Search among 9 crystals that contain hafnium for one with a formation energy of −0.578 eV/atom, with a tolerance of 0.040 eV/atom. The formation energy of each candidate is calculated in turn, with PET-OMAD-S in UPET. Previous calculations give these volumes per atom for the candidates.

| candidate | volume per atom (Å³) |
|---|---|
| Hf3TiN4 (P4/mmm) | 10.9 |
| Mg4HfSi2SnN8 (P1) | 12.1 |
| HfInRh2 (Heusler) | 16.4 |
| ZrHfSi2 (Cmmm) | 17.3 |
| Zr2HfC2N (P3m1) | 12.3 |
| HfW3Si8 (Cmmm) | 13.9 |
| HfGaAu2 (Heusler) | 17.5 |
| ZrHfTi2Si4Ge4 (C2) | 15.8 |
| HfSi4GeN8 (R3m) | 9.4 |

For crystals that contain hafnium, past results show a larger volume per atom usually together with a higher formation energy. Candidates are picked accordingly. A first calculation on HfGaAu2 returns −0.435 eV/atom. With the value too high, HfInRh2 comes next for its smaller volume per atom of 16.4 Å³, and it gives −0.764 eV/atom. A linear estimate from the last two results places the target near a volume per atom of 17.0 Å³. The closest remaining candidate is ZrHfSi2 (17.3 Å³), which gives −0.581 eV/atom. That matches the target within tolerance, and the search ends with this crystal.